# Target effective hole mass in crystals that contain selenium: candidate search

Which of 11 crystals that contain selenium has an effective hole mass of 0.269 mₑ, within 0.030 mₑ? The effective hole mass is calculated with LDA in CP2K for one candidate at a time. Before these calculations, all structures had been relaxed with r2SCAN.

The table below lists the band gap of every candidate, taken from earlier calculations.

```
candidate	structure	band gap (eV)
Cd5Te4Se	I-4	0.425
K2Na2H4SeS3	Cm	2.497
Mg5SeS4	Imm2	2.563
MgZn3CdSe5	Imm2	0.961
Zn5Te2Se3	R3m	0.356
Mn2SeSO8	Amm2	0.860
MgCd7Se2S6	P3m1	0.536
Zn2Cd4Se5S	P3m1	0.395
MnSeO4	Cmcm	0.464
Mg5ZnTeSe3S2	Pm	1.270
Zn3Te2Se	P3m1	0.510
```

Earlier results for crystals that contain selenium show that those with a larger band gap mostly have a larger effective hole mass. This guides the choice of candidates. First candidate: Mg5SeS4. Its effective hole mass is 0.839 mₑ. Above target. Mg5ZnTeSe3S2, whose band gap is smaller at 1.270 eV, gives 0.463 mₑ. A straight line through the last two results puts the target at a band gap of about 0.603 eV. Nearest among those left: MgCd7Se2S6 (0.536 eV), giving 0.279 mₑ. With a target of 0.269 mₑ, this crystal meets the criterion, and no further crystals are needed.